Here is the search for a longitudinal speed of sound of 4.31 km/s, within 0.09 km/s, among 12 crystals of two elements. The longitudinal speed of sound was calculated for one candidate at a time, with SevenNet-0 in SevenNet 0.13.0.

The mean atomic mass of every candidate is already known and is listed below.

```
candidate,structure,mean atomic mass (u)
V5Ir,Cmmm,74
WSi2,P6_222,80
KSn2,cubic Laves,92
FeCo3,Cu3Au type,58
CdF2,fluorite,50
Mn5Al2,R-3m,47
CdS,wurtzite,72
RhW,WC type,143
ZrO2,P4_2/nmc,41
FeSb3,Im-3,105
FePt3,Cu3Au type,160
Fe4B3,C2/c,37
```

Within crystals of two elements, earlier results point to a lower longitudinal speed of sound for those with a higher mean atomic mass in most cases, so I used that as a guide. The search began with Fe4B3, giving 7.37 km/s. That is too high, so the next candidate had a higher mean atomic mass: RhW, at 143 u. It gave 4.86 km/s. Since the result is above the target, I picked FePt3, whose mean atomic mass is higher, at 160 u. It came out at 4.30 km/s. So this is the crystal in question, and the search ended after three runs.